Goal: find the share of S replaced by Te that gives PtS2 (CdI2 type) a lattice parameter a of 4.039 Å, to within 0.020 Å. Each run is an r2SCAN+D3(BJ) calculation in the unnamed code. We can only run the calculations at 0, 25, 62.5, 87.5 and 100 %.

The first run, at 25 %, gives 3.637 Å. The value is too low, but the direction is not yet known. A second run at 62.5 % gives 3.868 Å. A linear estimate from the last two runs points to about 90 %. We run the nearest setting, 87.5 %, and get 3.978 Å. Still short of the target. We go on to 100 %, which gives 4.039 Å. This is within the tolerance, so the search ends.